Dependence of the uniaxial stress of Co3Ge2Se2 (R-3m) on strain along [0001] under uniaxial stress

For Co3Ge2Se2 (R-3m), the aim is a uniaxial stress of −3.5 GPa within 0.3 GPa, reached by varying the strain along [0001] under uniaxial stress. The runs use PET-OMat-S in UPET 0.3.1. Runs can be carried out at -2.4, -1.2, +1.2 and +2.4 %, and at no other setting.

At −1.2 %, the initial run gives −1.4 GPa. The value obtained so far is too high. Since more stretching needs more tensile stress, the next run uses −2.4 %, which gives −3.4 GPa. The result therefore matches the target of −3.5 GPa within the tolerance, and no further runs are needed.